Which biaxial strain in the (0001) plane brings the volume per atom of Ba2LaIrO6 (R-3) to a set value

For Ba2LaIrO6 (R-3), the volume per atom is to be brought to 16.082 Å³, within 0.020 Å³, by choosing the biaxial strain in the (0001) plane. Calculations with PET-OMat-S in UPET at different settings settle the question. Here the available settings are -2.4, -1.2, 0, +1.2 and +2.4 %, and results exist for no others.

The first run, at +1.2 %, gives 16.338 Å³. We know that stretching a crystal usually gives it more volume. With the value so far too high, this tells us to continue with −1.2 %, and that run yields 16.035 Å³. The target falls between what −1.2 % and +1.2 % gave, so 0 % comes next and gives 16.154 Å³. Although 16.082 Å³ falls between the results for the neighbouring settings −1.2 % and 0 %, neither of them comes within the tolerance, so the search ends without a match. Of the two, −1.2 % comes closest with 16.035 Å³, and interpolating linearly between them puts the target near −0.7 %.